The task is set for FeCoMo4B4 (P4/m). At which biaxial strain in the (110) plane does its in-plane stress come to −11.71 GPa, within 1.00 GPa? Calculations with PBE in VASP are used to answer this. Runs are possible only at -2, -1, +1 and +2 %.

The starting point is +2 %. There, 10.60 GPa is found.

The present value is too high. The side to search is set by a known relation: more stretching needs more tensile stress. Accordingly +1 % is used. It yields 5.52 GPa.

By a linear estimate, about −2.4 % is needed. This is rounded to −2 %. There, −12.32 GPa is obtained.

The target of −11.71 GPa is therefore reached within the tolerance. The search stops here.